We look for the biaxial strain in the (0001) plane that brings the density of MgZnPI (P3m1) to 3.70 g/cm³, with a tolerance of 0.01 g/cm³, using PBEsol calculations in VASP. The runs are restricted to -0.8, 0, +0.8 and +1.6 %, and no other settings can be used.

The first run, at +0.8 %, gives 3.66 g/cm³.

The current value is too low, and stretching a crystal usually lowers its density. This points towards 0 %, where the result is 3.70 g/cm³.

This result is close enough to the target, so no further runs are needed.